Goal of this search: a mean nearest-neighbour distance of 2.0818 Å for ZrHfTiPb3O9 (P3m1), with a tolerance of 0.0006 Å. The setting varied is biaxial strain in the (0001) plane. Calculations use PET-MAD-S 1.6 in UPET 0.3.1. The choice of settings is fixed. Calculations can be done at -1, 0, +1 and +2 %, and at no other values.

First try: 0 %. This gives 2.0736 Å. We know that stretching a crystal usually moves its atoms apart. The current value is too low. This points to +2 % as the next setting. The result is 2.0818 Å. Close enough. The target of 2.0818 Å is reached, and the search ends after two runs.